We look for the biaxial strain in the (001) plane that brings the volume per atom of CuO2 (Fd-3m) to 11.91 Å³, allowing a tolerance of 0.01 Å³. The calculations use PBE in VASP 6.6.1. Calculations are available only at 0, +0.75, +1.5 and +2.25 %, so the answer has to be one of these settings.

Starting at 0 %, we find 11.81 Å³. At present the result is too low. We know that stretching a crystal usually gives it more volume, and this points towards +0.75 %. That setting gives 11.85 Å³. That was in the right direction but fell short, so the next run is at +1.5 %, further along, which gives 11.91 Å³. This lies within the tolerance, so 11.91 Å³ counts as reached after three runs in total.